# Finding a crystal with a set density among crystals that contain oxygen

This section searches 11 crystals that contain oxygen for a density of 5.171 g/cm³, within 0.090 g/cm³. Each candidate is calculated in turn with revTPSS in VASP.

Each candidate appears below with its known mean atomic mass.

| candidate | structure | mean atomic mass (u) |
|---|---|---|
| K3NbO8 | I-42m | 28.18 |
| LaScAl2O6 | P-3m1 | 33.38 |
| CaSb2O6 | P-31m | 42.18 |
| HfSnO4 | I4_1/amd | 60.20 |
| WSO6 | P4mm | 38.99 |
| ScAlGa2O6 | R3 | 30.74 |
| Sr3Zr2HfO9 | P4/mmm | 51.19 |
| Li2NbVO6 | Fm-3m | 25.37 |
| Rb3NbO8 | I-42m | 39.78 |
| BaTiO3 | cubic perovskite | 46.64 |
| Sr2SnO4 | I4/mmm | 51.14 |

Within crystals that contain oxygen, the density is mostly higher where the mean atomic mass is higher. This rule from earlier results directs the search.

Candidate 1 is HfSnO4, with a density of 7.624 g/cm³.

This result is too high. A crystal with a lower mean atomic mass is therefore next. This is Rb3NbO8, with a mean atomic mass of 39.78 u. It gives 3.786 g/cm³.

By a straight line through the last two points, the target lies near a mean atomic mass of 47.15 u. Of the candidates left, BaTiO3 is closest, with 46.64 u. It yields 5.979 g/cm³.

The straight line through the last two results points to a mean atomic mass of about 44.11 u. The next candidate is CaSb2O6, at 42.18 u. Its value is 5.136 g/cm³.

This value is close enough to the target. No further crystal is checked.